Finding the biaxial strain in the (0001) plane that gives Ga4TeSe2S (R3m) the wanted mean nearest-neighbour distance

At which biaxial strain in the (0001) plane does the mean nearest-neighbour distance of Ga4TeSe2S (R3m) come to 2.465 Å, within 0.002 Å? Calculations with PBE+D3(BJ) in VASP answer this. Runs are possible at 0, +1.5, +3 and +4.5 % and at no other setting.

A first run at +1.5 % gives 2.478 Å. The value so far is too high. Since stretching a crystal usually moves its atoms apart, the next run moves to 0 %, which gives 2.466 Å. That result is close enough to 2.465 Å, and the search stops.